This section follows a search for the biaxial strain in the (110) plane that brings the maximum zone-centre phonon frequency without LO shift of CdO (zinc blende) to 307 cm⁻¹, with a tolerance of 1 cm⁻¹, based on MACE-MPA-0 runs in MACE 0.3.16. Runs are available at -2, -1, 0, +1 and +2 % and at no other settings, which means the setting in question can only be one of these.

Starting at 0 %, the calculation gives 309 cm⁻¹. This is too high, and since one run alone does not show which way to go, a second run is made at -1 %, giving 320 cm⁻¹. Since the result moved away from the target, the search turns to the other side, at +1 %, where the value is 306 cm⁻¹. Since the value is within the tolerance, the search ends at this run, having used three runs in total. Interpolated between the runs, the setting for exactly 307 cm⁻¹ comes to about +0.67 %.